Goal: a minimum direct gap of 6.359 eV, within 0.200 eV, among 13 crystals of space group R-3m that contain oxygen. Candidates are run singly with HSE06@PBE in GPAW. Before the calculations, each structure was relaxed with LDA. Each candidate's mean atomic mass is known in advance:

\begin{tabular}{lr}
\hline
candidate & mean atomic mass (u) \\
\hline
NaAlO2 & 20.5 \\
RbKSn2O3 & 58.6 \\
NaLaO2 & 48.5 \\
LiGaO2 & 27.2 \\
AlAgO2 & 41.7 \\
RbKGe2O3 & 45.4 \\
LaAgO2 & 69.7 \\
RbLaO2 & 64.1 \\
Na2CdSe2O6 & 37.5 \\
BaSrO2 & 64.2 \\
MgZnO2 & 30.4 \\
RbKPb2O3 & 83.9 \\
KLaO2 & 52.5 \\
\hline
\end{tabular}

The choice is guided by earlier results for crystals of space group R-3m that contain oxygen: where the mean atomic mass is higher, the minimum direct gap is mostly smaller.

1. The search starts with RbKGe2O3: minimum direct gap is 1.964 eV.
2. To raise the value, NaAlO2 (mean atomic mass 20.5 u, so lower) is tried: 7.126 eV.
3. From a straight line through the last two points, the target lies at a mean atomic mass of roughly 24.2 u. LiGaO2, with 27.2 u, comes closest and gives 6.373 eV.

This is close enough to 6.359 eV. The crystal sought has been found after three runs.